The question was at which pressure CdTe (zinc blende) would have a change in volume per atom of −6.34 %, to within 0.30 %. Calculations with PET-OMAD-S in UPET were used to answer it. The only settings at which runs could be carried out were 1, 2, 3 and 4 GPa.

I started at 1 GPa, which gave −2.36 %. With the first result too high at the outermost setting, only one direction was left to search. I then ran 2 GPa, and it gave −4.42 %. The last two runs, joined by a straight line, pointed to about 2.9 GPa. Since the nearest available setting was 3 GPa, the run was made there. It gave −6.22 %. As this was close enough to −6.34 %, the search was finished.

The following table summarises the runs described above in the order in which they were performed.

| pressure (GPa) | change in volume (%) |
|---|---|
| 1 | −2.36 |
| 2 | −4.42 |
| 3 | −6.22 |